The target is a density of 9.088 g/cm³ for W2MoSi5Ge (Cm), to within 0.009 g/cm³. The setting varied is strain along [010] under uniaxial stress, and each run uses PBE in VASP. Calculations are available only at the following settings: -3, -2, -1 and 0 %.

The search begins at 0 %, with a result of 8.956 g/cm³. So far the result is too low, and stretching a crystal usually lowers its density. The search therefore moves to −2 %, which gives 9.082 g/cm³. The search is complete after two runs, since the result lies within the tolerance.